# Selecting one of the crystals that contain hafnium by its band gap

The band gap of 14 crystals that contain hafnium is not yet known. One with 2.7 eV, within 0.2 eV, is wanted. They are calculated one at a time with LAK in VASP 6.6.1. All calculations start from structures relaxed with PBEsol.

The mean atomic mass of each candidate is listed below. These values are already known.

```
candidate	mean atomic mass (u)
Hf4NbCrN6 (P-3m1)	79
SrHfAl2O6 (P4/mmm)	42
ZrHfCo4Si2Ge2 (Amm2)	71
La4Hf3O12 (R-3)	68
HfTiGe2 (Cmmm)	93
Hf3TiO8 (C222)	59
Ba3HfTi2O9 (P4mm)	55
ZrHfTi2O8 (C222)	41
HfVCN (P3m1)	64
ZrHfN2 (Fdd2)	74
HfNiSn (half-Heusler)	119
BaSrHfSnO6 (I-4)	62
Sr2HfTiO6 (I4/m)	50
Hf2Al3Au3 (Amm2)	129
```

The candidates are crystals that contain hafnium. In earlier results for such crystals, a higher mean atomic mass mostly went with a smaller band gap. This rule guides the search.

1. First comes ZrHfCo4Si2Ge2, with a band gap of 0.0 eV.
2. This is below the target. A candidate with a lower mean atomic mass is needed, and ZrHfTi2O8 (41 u) is chosen. It gives 2.8 eV.

This crystal meets the target of 2.7 eV. The search stops here.